The task: find the shear strain between [001] and [110] at which NiSi2 (fluorite) has a Fermi velocity of 6.549 ×10⁵ m/s, give or take 0.020 ×10⁵ m/s. Calculations with LDA, run in FLEUR MaX-R8.1, will answer it. The structures used here were relaxed beforehand with a different method, PBEsol. Keep in mind that runs can only be done at the following settings: 0, +1.5, +3 and +4.5 %.

To begin, a run at 0 % yields 6.775 ×10⁵ m/s.

At this point the search has one direction open: the first run used an end setting and its value was too high. So +1.5 % is next, and it gives 6.673 ×10⁵ m/s.

From the last two runs, a linear estimate puts the target at roughly +3.3 %. We take +3 %, the nearest available setting, and obtain 6.537 ×10⁵ m/s.

Here the result matches the target of 6.549 ×10⁵ m/s within the tolerance, and the search ends.